**Finding the biaxial strain in the (001) plane that gives SiGe (Pmm2) a chosen minimum direct gap**

For SiGe (Pmm2), the minimum direct gap should reach 1.43 eV, give or take 0.02 eV. The setting varied is the biaxial strain in the (001) plane, and each run uses PBE0@PBE in GPAW. All calculations start from structures that had already been relaxed with PBE. Runs are available only at the following settings: 0, +0.8, +1.6 and +2.4 %.

The first run, at 0 %, gives 1.81 eV. Since the first value, taken at one end of the available settings, was too high, the remaining candidates all lie on a single side. Next comes +0.8 %, and it gives 1.67 eV.

A linear estimate based on the last two runs suggests +2.17 %. Since +2.4 % is the nearest setting available, that is where the next run goes. It gives 1.42 eV. That is within the tolerance, so the search ends here.